**Finding the pressure at which AlNiCu2 (F-43m) reaches a set minimum optical phonon frequency**

Aim: find the pressure at which the minimum optical phonon frequency of AlNiCu2 (F-43m) reaches 182.1 cm⁻¹, within 0.7 cm⁻¹. Calculations with PBEsol in the unnamed code answer this. The available settings are 0, 1.5, 3 and 6 GPa. No other setting can be run.

The first run, at 0 GPa, gives 174.5 cm⁻¹. The first run used a setting at one end of the range. Its value was too low. Only settings on one side remain. The next run uses 3 GPa. It gives 182.2 cm⁻¹.

This is within the tolerance. The search ends. Exactly 182.1 cm⁻¹ lies at about 2.96 GPa, interpolated between the runs.